Tuning the minimum direct gap of GaIn3Te2Se2 (P3m1) by strain along [1-100] under uniaxial stress

The study seeks the strain along [1-100] under uniaxial stress at which GaIn3Te2Se2 (P3m1) has a minimum direct gap of 0.401 eV, within 0.010 eV. We run PBE+D3(BJ) in the unnamed plane-wave code to find it. Runs are available at -4.5, -3, -1.5 and 0 % and at no other setting.

A first calculation at 0 % gives 0.176 eV. The opening run at the edge of the range returns a value below the target. That leaves settings on one side only, and -1.5 % comes next, with a result of 0.267 eV. The step helps but not enough. A run further on, at -3 %, returns 0.345 eV. A straight line through the last two runs reaches the target at about -4.1 %. The nearest available setting, -4.5 %, gives 0.405 eV. The result lies within the tolerance, which ends the search after four runs.